We used GPAW with LDA to work out which biaxial strain in the (111) plane gave CsRbPtI6 (F-43m) a band gap of 0.253 eV, allowing 0.005 eV either way. The structures we used had already been relaxed with r2SCAN, a different method from the one used here. Only the settings -2.4, -1.6, -0.8 and 0 % are admissible for the calculations.

To begin with we ran at 0 %, and the result was 0.351 eV. That first run, at the outermost setting, gave a value that was too high. Nothing lay past it, so we went the other way to -1.6 %, and the result was 0.288 eV.

We drew a straight line through the last two points, which hit the target near -2.49 %. We ran at -2.4 %, the closest setting we had, and got 0.256 eV. That landed within the tolerance, which ended the search.